# The effective hole mass of crystals of four elements and a search for a target value

Using WC in SIESTA, I calculate the effective hole mass of one candidate at a time until one of 10 crystals of four elements reaches 1.013 mₑ, within 0.040 mₑ.

From earlier calculations I already know the minimum direct gap of each candidate:

```
candidate           minimum direct gap (eV)
GeSnTeSe (R3m)                         0.32
HfTiPb2O6 (P4/mmm)                     1.65
MgZn5Te3Se3 (P3m1)                     0.62
Zn3HgSe2S2 (Amm2)                      0.82
Mg2Ag2CS (P4mm)                        0.34
KYHf2S6 (Amm2)                         1.22
CaMgNF (I-4m2)                         0.89
AlGa2As2P (P3m1)                       0.97
Sr2TiPbO6 (Fm-3m)                      1.70
WSiSn2O8 (R3m)                         1.87
```

Within crystals of four elements, the earlier data show that a larger minimum direct gap usually means a larger effective hole mass. This guides which crystal I look at next.

I begin the search with HfTiPb2O6 and obtain an effective hole mass of 0.433 mₑ. The value falls short of the target, so I move to WSiSn2O8, whose minimum direct gap of 1.87 eV is larger. The calculation gives 3.050 mₑ. That is too high, so I turn to a crystal with a smaller minimum direct gap: Sr2TiPbO6, whose minimum direct gap is 1.70 eV. It gives 1.189 mₑ. The search ends without a match. The rule that guided it, together with the results so far, places the wanted minimum direct gap between 1.65 eV and 1.70 eV, and I have no untried candidate in that interval. Of the crystals I computed, Sr2TiPbO6 came closest at 1.189 mₑ.